### Searching crystals of space group R3m for a wanted band gap

Take 10 crystals of space group R3m. We look for a band gap of 0.6 eV, with a tolerance of 0.1 eV. We calculate one crystal after another with LAK in VASP. The structures were relaxed beforehand. That was done with PBEsol.

The mean atomic mass is available for all candidates. Here are the values:

\begin{tabular}{lr}
\hline
candidate & mean atomic mass (u) \\
\hline
Si5Ge3 & 44.8 \\
Al2PN & 24.7 \\
Si4GeC5 & 24.5 \\
CdSnAsN & 80.0 \\
MgGaInO4 & 39.0 \\
Hf2Nb2VC5 & 65.4 \\
GePbCO & 77.0 \\
Al4Sb3As & 68.5 \\
ZnAlGa3CdO8 & 38.7 \\
Al2Cu2Pt & 75.2 \\
\hline
\end{tabular}

Here is a rule of thumb for crystals of space group R3m. When the mean atomic mass is higher, the band gap is mostly smaller. Earlier results support this, and we use it to choose.

The search begins with Al2Cu2Pt. Its band gap is 0.0 eV.

We fell short. So we pick Hf2Nb2VC5, which has a lower mean atomic mass of 65.4 u. The result is 0.0 eV.

The result is too low, so the next mean atomic mass should be lower. Si5Ge3 has 44.8 u. It gives 1.1 eV.

Start with the rule that guided the search. Combined with our results, it says the mean atomic mass should lie between 44.8 u and 65.4 u. Then compare that with the candidates still untried. There is no overlap. The nearest we came was 1.1 eV, for Si5Ge3. So we stop here without finding the crystal we wanted.